### Searching among germanium vacancies for a given defect formation energy

Which of 8 germanium vacancies reaches a defect formation energy of 1.578 eV, within 0.200 eV? To answer this, the defect formation energy is calculated with PET-OMat-S in UPET 0.3.1, one candidate after another.

The outward shift of the neighbours of each candidate, known from earlier calculations, is listed in the following table.

| candidate | crystal structure | defect | mean outward shift of neighbours (Å) |
|---|---|---|---|
| Si2Ge3Sn | Cm | Ge vacancy (site 4 of 4), cell of 35 atoms | -0.20 |
| Mg2SiGeO6 | R3 | Ge vacancy, cell of 39 atoms | 0.19 |
| Si2Ge3SnN8 | R3m | Ge vacancy, cell of 27 atoms | 0.15 |
| Si4Ge3Sn | Pm | Ge vacancy (site 1 of 3), +0.75% biaxial strain in the (100) plane, cell of 31 atoms | -0.49 |
| Ni6SiGe | P4/mmm | Ge vacancy, cell of 31 atoms | -0.02 |
| MgGeCS | Pmm2 | Ge vacancy, cell of 31 atoms | 0.43 |
| Si6GeSn | R3m | Ge vacancy, cell of 31 atoms | -0.41 |
| SiGe2Sn3N8 | Pm | Ge vacancy (site 2 of 2), cell of 27 atoms | 0.17 |

For germanium vacancies, earlier results indicate that a larger outward shift of the neighbours mostly comes with a higher defect formation energy. This relation is used to direct the search.

1. For the first candidate, the Ge vacancy in Si6GeSn, the result is 2.282 eV.
2. Because the value exceeds the target, the Ge vacancy in Si4Ge3Sn is tried next, since its outward shift of the neighbours of -0.49 Å is smaller. It returns 1.680 eV.

It follows that this is the crystal being looked for, found after two runs.